# Data on GaIn3Se2S2 (P3m1): mean nearest-neighbour distance versus biaxial strain in the (0001) plane

Calculations with rev-vdW-DF2 in CP2K 2026.2 were used to determine at which biaxial strain in the (0001) plane the mean nearest-neighbour distance of GaIn3Se2S2 (P3m1) comes to 2.610 Å, within 0.002 Å. Runs are available at 0, +1.5, +3 and +4.5 % and at no other settings, which means the setting in question can only be one of these.

The first run, at 0 %, gives 2.581 Å. It is known that stretching a crystal usually moves its atoms apart. With the current value too low, this pointed the search toward +3 %, and the run there gave 2.610 Å. Since the value is within the tolerance, the search ends at this run, having used two runs in total.